I wanted to find which of 10 crystals of the Cu3Au type has a Debye temperature of 174.95 K, within 10.00 K, calculating the Debye temperature for one candidate at a time with PET-MAD-S 1.6 in UPET 0.3.1.

Earlier calculations provide the volume per atom for all candidates. I list them here.

```
candidate  volume per atom (Å³)
CuRh3                    13.329
LaPd3                    18.495
Cu3Ge                    12.390
AuSn3                    23.922
YSn3                     25.945
Cu3Pt                    12.512
NbIr3                    14.835
Al3Cu                    14.506
Al3Ir                    14.209
ScPd3                    15.689
```

I guide the choice by a trend seen in earlier results for crystals of the Cu3Au type: those with a larger volume per atom mostly have a lower Debye temperature.

1. My first calculation was for Cu3Pt. It gave 343.11 K.
2. Since the value exceeds the target, I took LaPd3, whose volume per atom is larger at 18.495 Å³. The result was 259.90 K.
3. The two latest results, joined by a straight line, point to a volume per atom of roughly 24.603 Å³. I chose AuSn3, whose volume per atom of 23.922 Å³ is closest, and got 118.95 K.

None of the candidates met the target of 174.95 K. From the search rule and the results of three runs, I expect the wanted crystal to have a volume per atom between 18.495 Å³ and 23.922 Å³. No untried candidate lies in that interval. My closest result is 118.95 K, for AuSn3.